Among 15 antimony-doped crystals, I looked for one with a substitution energy of 2.2 eV, within 0.2 eV. I calculated the substitution energy with r2SCAN+rVV10 in the unnamed code, one candidate at a time.

For reference, this table shows the change in volume per atom of each candidate from earlier calculations.

| candidate | crystal structure | defect | change in volume (%) |
|---|---|---|---|
| Ge3Bi2Te6 | R3m | Sb-doped, cell of 33 atoms | −0.71 |
| Si9Sn | R3m | Sb-doped, cell of 40 atoms | −0.35 |
| Hf2Te3Se | P3m1 | Sb-doped, cell of 24 atoms | 0.98 |
| WMoTeSe3 | Cm | Sb-doped, cell of 24 atoms | 0.84 |
| NbWS4 | P-6m2 | Sb-doped, cell of 24 atoms | 2.63 |
| TiSnSe2S2 | P3m1 | Sb-doped, cell of 24 atoms | 3.04 |
| WMoSe2S2 | P-6m2 | Sb-doped, cell of 24 atoms | 4.11 |
| Ag3SeNO3 | R3c | Sb-doped, cell of 32 atoms | 0.58 |
| Mg3Pb4Se4S3 | R3m | Sb-doped, cell of 42 atoms | 0.61 |
| CdAg2SiS4 | Pmn2_1 | Sb-doped, cell of 32 atoms | 2.45 |
| TaW3Te4Se4 | P3m1 | Sb-doped, cell of 36 atoms | −0.39 |
| SnPb5Te4S2 | Pm | Sb-doped, cell of 24 atoms | −0.74 |
| PbO2 | Pbcn | Sb-doped, cell of 24 atoms | −0.51 |
| MnCo2Si | Heusler | Sb-doped, cell of 32 atoms | 2.74 |
| Li2MgBi | P4/mmm | Sb-doped, cell of 32 atoms | −0.86 |

I chose candidates using a trend from earlier results for antimony-doped crystals. Within this group, a larger change in volume per atom is mostly accompanied by a higher substitution energy.

The search began with Sb-doped CdAg2SiS4, which gave a substitution energy of 2.7 eV. The result was above the target, so the next run was Sb-doped WMoTeSe3, with its smaller change in volume per atom of 0.84 %. It gave 2.1 eV. With this result within the tolerance, the search is over after two runs, and this is the crystal I was after.